## Screening crystals that contain gallium for effective electron mass

To find which of 12 crystals that contain gallium has an effective electron mass of 0.49 mₑ within 0.02 mₑ, candidates are calculated singly with PBEsol in ABINIT 10.8.3. Below is the minimum direct gap of each candidate, taken from earlier calculations.

| candidate | minimum direct gap (eV) |
|---|---|
| Sc2AlGaO6 (P-6m2) | 3.38 |
| ScGa2InO6 (P3m1) | 1.96 |
| GaIn3P4 (R3m) | 0.48 |
| LuGa3O6 (Cm) | 2.27 |
| Y2GaInO6 (R3) | 2.99 |
| LaGaO3 (R-3c) | 3.84 |
| ScAlGaInO6 (Cm) | 2.87 |
| YGa2InO6 (R3) | 2.67 |
| AlGaIn2N4 (Pm) | 0.62 |
| YGa2BN4 (Pm) | 1.76 |
| MgScGaO4 (Imma) | 3.40 |
| AlGa4As4P (R3m) | 0.78 |

The choice among crystals that contain gallium is guided by earlier results. Within crystals that contain gallium, a larger minimum direct gap mostly comes with a larger effective electron mass. The first candidate is YGa2InO6, with an effective electron mass of 0.28 mₑ. Since the value is below the target, LaGaO3 is chosen for its larger minimum direct gap of 3.84 eV. Its result is 0.50 mₑ. The crystal matches the target of 0.49 mₑ. The search ends after two runs.